**Search over strain along the line at right angles to a shortest lattice vector under uniaxial stress for the electron affinity of WMoS4 (single layer)**

Calculations with PBE in GPAW 26.7.0 determine the strain along the line at right angles to a shortest lattice vector under uniaxial stress at which the electron affinity of WMoS4 (single layer) comes to 4.233 eV, within 0.010 eV. Structures used here come from an earlier relaxation with r2SCAN. The available settings are limited to -2, -1, 0, +1 and +2 %.

The search starts at 0 %, which gives 4.179 eV. Too low, but the direction is not yet known, so the next run is at -2 %. It gives 4.071 eV. A linear estimate points to roughly +1.0 %, so the next run is at the nearest setting, +1 %. It gives 4.237 eV. This meets the target of 4.233 eV within the tolerance, and the search stops after three runs.